Which of 15 crystals that contain sulfur has a maximum zone-centre phonon frequency without LO shift of 591 cm⁻¹, within 10 cm⁻¹? We calculate the maximum zone-centre phonon frequency without LO shift with PBEsol+D3(BJ) in SIESTA 5.4.2, one candidate at a time.

The table below lists the mean nearest-neighbour distance for every candidate, taken from earlier calculations.

```
candidate,mean nearest-neighbour distance (Å)
BaBiS2F (P4/nmm),2.62
Au4SO (P-43m),2.06
Cd3HgSe2S2 (Pmm2),2.54
Ag2S (antifluorite),2.62
In4Se3S (P3m1),2.62
MgHgS2 (I-42d),2.46
Zn3HgSe2S2 (Pmm2),2.38
Mg4CdTeS4 (R3m),2.49
CdHgSeS (P3m1),2.56
Zn2HgSeS2 (Cm),2.34
Hg5SeS4 (I-4m2),2.54
MgHg3Se2S2 (R3m),2.55
Li2S (antifluorite),2.42
Li4SO (P-43m),1.85
CdAu2SnS4 (I-42m),2.46
```

Earlier results give us a rule of thumb for crystals that contain sulfur. When the mean nearest-neighbour distance is larger, the maximum zone-centre phonon frequency without LO shift is mostly lower. This guides which candidate we try.

The first candidate is Hg5SeS4. Its maximum zone-centre phonon frequency without LO shift comes out as 288 cm⁻¹. That is too low. So next we pick a crystal with a smaller mean nearest-neighbour distance: Au4SO, at 2.06 Å. It gives 590 cm⁻¹. The search is over after two runs: this crystal is the one we were looking for.